Calculations with PBE in GPAW 26.7.0 are used to locate the biaxial strain in the (100) plane at which the density of VCrO4 (P-42_1m) reaches 4.699 g/cm³ to within 0.009 g/cm³. Runs are limited to -2.4, -1.2, 0, +1.2 and +2.4 %, and no intermediate settings are available.

Starting at 0 %, we obtain 4.651 g/cm³. So far the value is too low. It is known that stretching a crystal usually lowers its density. The search therefore moves to −2.4 %, which gives 4.747 g/cm³. The last two results define a straight line that meets the target at about −1.2 %. At −1.2 %, the nearest setting available, the value is 4.695 g/cm³. With this, the target of 4.699 g/cm³ is met within the tolerance, and the search stops here.